## KCl (rock salt): which share of Cl replaced by O gave the maximum gap near the Fermi level we were after

What we set out to find was the share of Cl replaced by O that brought the maximum gap near the Fermi level of KCl (rock salt) to 5.81 eV within 0.10 eV, using r2SCAN calculations in VASP. Only the settings 0, 6.25, 12.5 and 25 % are admissible for the calculations.

To begin with we ran at 25 %, and the result was 3.76 eV.

That first run, at the outermost setting, gave a value that was too low. Nothing lay past it, so we went the other way to 6.25 %, and the result was 4.34 eV.

That step went the right way but not far enough, so we went further, to 0 %. It gave 5.83 eV.

This was close enough to 5.81 eV, so no further runs were needed.

Interpolating between the runs, we found that exactly 5.81 eV would have been reached at about 0.08 %.